# Searching crystals that contain oxygen for a target band gap

The goal is a band gap of 1.4 eV, within 0.2 eV, found among 10 crystals that contain oxygen. The band gap of each candidate is calculated in turn with r2SCAN in VASP. From earlier calculations, we already know the formation energy of every candidate. The table lists them.

| candidate | formation energy (eV/atom) |
|---|---|
| Sr3HfPb2O9 (Cmmm) | -2.473 |
| CdCu4HgSi2O8 (Pm) | -1.447 |
| Ti6NO2 (P-31m) | -1.812 |
| NbInPb2O6 (P4/mmm) | -1.968 |
| MgCdPb2O4 (Pm) | -1.567 |
| MgZnAl4O8 (Cm) | -2.971 |
| Ce3ZrO8 (P4/mmm) | -3.737 |
| HfSi2GeO8 (C2) | -2.828 |
| SrZnO2 (Cmcm) | -2.348 |
| RbV2O5 (Pmmn) | -2.607 |

The choice is guided by earlier results for crystals that contain oxygen. There, crystals with a higher formation energy mostly had a smaller band gap. For MgZnAl4O8, the first candidate, the calculation gives 4.1 eV. That is above the target. A crystal with a higher formation energy should help, so Ti6NO2 (-1.812 eV/atom) is next, giving 0.0 eV. By a linear estimate, the target needs a formation energy of about -2.208 eV/atom. Among the remaining crystals, SrZnO2 is closest at -2.348 eV/atom. Its result is 2.7 eV. The linear estimate is a formation energy of about -2.090 eV/atom. NbInPb2O6, whose formation energy is -1.968 eV/atom, comes nearest and gives 1.3 eV. This is the one. No further candidates are needed.